This search looks for the pressure at which the volume per atom of LuNbO4 (P-4m2) comes to 10.81 Å³, within 0.04 Å³, using PBEsol in GPAW. Only the settings 0, 4, 8, 12 and 16 GPa are available for runs.

Starting at 0 GPa, the calculation gives 11.03 Å³. The value so far is too high. Since pressure lowers the volume per atom, the search moves to 4 GPa, which gives 10.80 Å³. That is within the tolerance, which ends the search after two runs. By interpolation, the runs give about 3.83 GPa as the setting for exactly 10.81 Å³.